The goal is a band gap of 1.048 eV, within 0.100 eV, and the candidates are 12 crystals that contain bismuth. Calculations with r2SCAN in GPAW are done for one candidate at a time. For each candidate, the mean atomic mass is already known and is given in the following table.

| candidate | mean atomic mass (u) |
|---|---|
| Ag2BiSb (P-6m2) | 137 |
| Zn3BiAs2P (P-6m2) | 84 |
| BiPO4 (Cmcm) | 51 |
| ScBiO3 (R3c) | 60 |
| Bi2O3 (P-4b2) | 93 |
| Cs2NaBiI6 (I4/mmm) | 126 |
| Sr2Ca2InBi (Pmm2) | 97 |
| BiSeCl (Pnma) | 108 |
| LaBi3O8 (Cm) | 74 |
| Bi2SeO2 (I4/mmm) | 106 |
| TlBi2 (P6/mmm) | 207 |
| InCuSnBi (P3m1) | 127 |

For crystals that contain bismuth, earlier results indicate that the band gap is mostly smaller where the mean atomic mass is higher. The choice of candidates follows this trend.

The first candidate is Ag2BiSb, and its band gap comes out at 0.000 eV.

The result is below the target. We therefore move to a crystal with a lower mean atomic mass, namely Bi2SeO2 (106 u), which gives 0.832 eV.

A linear estimate puts the target at a mean atomic mass of about 98 u. Of the remaining crystals, Sr2Ca2InBi comes closest with 97 u, and its calculation gives 0.000 eV.

The result for Sr2Ca2InBi moved away from the target, against the rule of thumb, so the mean atomic mass does not settle the matter on its own. The search continues. Since the value is too low, the next choice is LaBi3O8, with a lower mean atomic mass of 74 u. The result is 1.061 eV.

That value is close enough to 1.048 eV, so this crystal is the one sought, found after four runs.